Screening films that contain titanium for a target density of states near the Fermi level

The task was to identify which of 12 films that contain titanium has a density of states near the Fermi level of 1.66 states/eV per atom within 0.04 states/eV per atom. The density of states near the Fermi level was computed successively for individual candidates with PBE in GPAW 26.7.0. For each candidate, the mean nearest-neighbour distance is already available from earlier calculations and is given in the table below.

| candidate | crystal structure | film | mean nearest-neighbour distance (Å) |
|---|---|---|---|
| Ti2MoSi6(001) | C222 | 13.0 Å | 2.561 |
| Zr2TiN3(001) | I4/mmm | 13.5 Å | 2.173 |
| ZrTiGe2(11-20) | P-6m2 | 7.9 Å | 2.584 |
| TiMoSi4(110) | F222 | 6.1 Å | 2.453 |
| TiSiGe(001) | C2/c | 6.5 Å | 2.585 |
| TiIrSi2(010) | Pmc2_1 | 4.7 Å | 2.444 |
| TiSi2(001) | Fddd | 4.3 Å | 2.490 |
| TiAl6Mo(010) | C2/m | 7.6 Å | 2.666 |
| TiRu(110) | CsCl type | 6.5 Å | 2.621 |
| TiTa(110) | – | 9 Å, Ti at the surface | 2.737 |
| Ti2PBr(11-20) | P-6m2 | 8.4 Å | 2.479 |
| Ti2AlGa(110) | Pmmm | 4.6 Å | 2.751 |

For films that contain titanium, earlier results indicate that the density of states near the Fermi level is mostly higher where the mean nearest-neighbour distance is larger. The search made use of this relation. For TiSi2(001), the first candidate, the calculation yields 0.78 states/eV per atom. Since the result is too low, Ti2AlGa(110), whose mean nearest-neighbour distance is larger at 2.751 Å, was calculated next, giving 1.64 states/eV per atom. The result lies within the tolerance, and this crystal is therefore the one sought.